We search 12 crystals of space group P-6m2 that contain silicon for one with a density of 6.76 g/cm³ to within 0.10 g/cm³, computing each candidate in turn with PET-OMat-S in UPET. Known values of mean atomic mass for the candidates are as follows.

```
candidate   mean atomic mass (u)
Co3SiGe                       56
NdFeAgSi3                     65
Ti6AlSiC4                     33
NaScNi4Si2                    45
NdFeCuSi3                     58
SiSn                          73
Ni2Pt2SiGe                   101
SiBC                          17
Fe2SiGe                       53
ZrNi6Si4                      51
MgCo6Si5Ge                    45
NdFeAuSi3                     80
```

The choice of the next candidate follows a trend seen in earlier results for crystals of space group P-6m2 that contain silicon: a higher mean atomic mass mostly accompanies a higher density.

First, Co3SiGe is calculated, yielding 7.36 g/cm³. Since the value lies above the target, we choose ZrNi6Si4, a crystal with a lower mean atomic mass (51 u). It returns 6.83 g/cm³. The search concludes with this crystal, which matches the target.